Choice of the biaxial strain in the (001) plane for a given minimum direct gap of Ba3Zr2S7 (I4/mmm)

Calculations with PBE in VASP 6.6.1 are used to find at which biaxial strain in the (001) plane the minimum direct gap of Ba3Zr2S7 (I4/mmm) comes to 0.73 eV, within 0.01 eV. Runs are possible only at -2.4, -1.6, -0.8 and 0 %.

The first run, at 0 %, gives 0.82 eV. The starting setting was at the edge of the range, and its value is too high. So the search can only move one way. Next is -1.6 %, with a result of 0.77 eV.

From a straight line through the last two points, the target lies at about -2.88 %. The run at -2.4 % gives 0.73 eV. This is within the tolerance, so the search ends.